**Which of the crystals of space group Pmn2_1 has the band gap we are after**

Which of the 9 crystals of space group Pmn2_1 has a band gap of 3.0 eV, give or take 0.1 eV? I checked one candidate at a time with WC calculations in FLEUR MaX-R8.1. The crystal structures were relaxed with PBEsol before these calculations. For guidance I had the mean atomic mass of all candidates already, as in this table.

| candidate | mean atomic mass (u) |
|---|---|
| Pd2SiGe | 78 |
| AlCuSe2 | 62 |
| AlBN2 | 16 |
| ZrNiSi2 | 52 |
| NiPtSi2 | 77 |
| AlCuTe2 | 86 |
| SiGeO4 | 27 |
| AlCuS2 | 39 |
| SnSiO4 | 35 |

Among crystals of space group Pmn2_1, a higher mean atomic mass has mostly gone with a smaller band gap in earlier results. That steered which candidate I picked next.

I started with AlBN2, which gave 4.0 eV. Since the result was too high, I moved to a crystal with a higher mean atomic mass, SnSiO4 (35 u), and got 2.0 eV. Going by a straight line through the last two results, a mean atomic mass of about 26 u should hit the target. That made SiGeO4, with 27 u, the next choice, and it gave 3.0 eV. That puts it within the tolerance, so I stopped the search with this crystal.